For 13 crystals of space group Cm that contain sulfur, the question is which one has a density of 9.20 g/cm³ within 0.10 g/cm³. Runs use PET-OMAD-S+D3(BJ) with UPET, one crystal at a time.

The candidates and their mean atomic masses, known in advance:

```
candidate   mean atomic mass (u)
WSeS                       98.29
YBi2SbS6                   82.10
WMo2Se4S2                  83.97
W3MoSe5S3                  94.88
WMoSe2S2                   83.64
WTeS                      114.50
WMoS4                      68.01
WMo2S6                     63.12
BiSb3Se2S4                 86.04
W4Se7S                    110.02
W2SeS3                     90.47
W2MoTeS5                   83.50
Al3Se2S                    45.16
```

The candidates are crystals of space group Cm that contain sulfur. Earlier results for crystals of space group Cm that contain sulfur indicate that a higher mean atomic mass mostly comes with a higher density, and this guides which candidate is tried.

1. The search begins with WMo2S6, whose density comes out at 6.45 g/cm³.
2. Too low: the search moves to a higher mean atomic mass, choosing W2SeS3 (90.47 u). The result is 8.81 g/cm³.
3. Linear estimate: a mean atomic mass of about 94.99 u. The nearest remaining candidate, W3MoSe5S3 (94.88 u), gives 8.79 g/cm³.
4. With W3MoSe5S3, the result moved the wrong way despite its mean atomic mass. Other factors play a part, and the search goes on. The next candidate, WSeS, has a higher mean atomic mass of 98.29 u and gives 9.21 g/cm³.

This crystal is the one sought, and the search ends after four runs.